Here the lattice parameter a of Os (hcp) should come out at 2.720 Å, within 0.001 Å. The unknown is the pressure. We search for it with PBEsol runs in GPAW. Only a fixed set of settings is allowed: 0, 2, 4 and 6 GPa.

A first calculation at 4 GPa gives 2.716 Å. So far the value is too low. Since pressure usually shortens the lattice parameters, the search moves to 0 GPa. The result is 2.724 Å.

On a straight line through the last two results, the target lies at about 2.0 GPa. At 2 GPa, the nearest available setting, we get 2.720 Å. This is within the tolerance, so the search ends.